Screening crystals that contain silicon for a crystal with a given formation energy

We search 14 crystals that contain silicon for a formation energy of -0.774 eV/atom, within 0.090 eV/atom, running r2SCAN in the unnamed plane-wave code for one candidate at a time.

The candidates and their mean nearest-neighbour distance, as found in earlier calculations, are these:

| candidate | structure | mean nearest-neighbour distance (Å) |
|---|---|---|
| Ti3SiCN3 | P4mm | 1.9862 |
| NaSiPb | P6_3/mmc | 3.0013 |
| SiGeSn2O8 | P2 | 1.8467 |
| W2MoSi6 | C2/m | 2.5857 |
| ZrTiMo2Si4 | Pmm2 | 2.5421 |
| TiMoSi2Ge2 | F222 | 2.5381 |
| SiGeO4 | C222_1 | 1.6400 |
| Cs2SiI5Br | I4mm | 2.9356 |
| ZrTaSiN | R3m | 2.3252 |
| ZnSi2SnO7 | C2 | 1.6950 |
| ZnCuAgSiTe4 | I-4 | 2.5989 |
| HfTiSi4 | C2/m | 2.5116 |
| MgAu2SiSe3S | Cm | 2.3107 |
| ZnCu2SiSe2S2 | C2 | 2.2484 |

The choice is guided by earlier results for crystals that contain silicon, where a larger mean nearest-neighbour distance mostly went along with a higher formation energy.

The calculation for SiGeO4, our first candidate, gives a formation energy of -2.369 eV/atom.

The result is below the target, which points to a crystal with a larger mean nearest-neighbour distance. For HfTiSi4, with a mean nearest-neighbour distance of 2.5116 Å, the value obtained is -0.540 eV/atom.

From the last two results, a linear estimate places the target at a mean nearest-neighbour distance of about 2.4001 Å. Among the candidates left, ZrTaSiN with 2.3252 Å is nearest. It gives -0.823 eV/atom.

That matches the target within the tolerance. This crystal is the one we were looking for.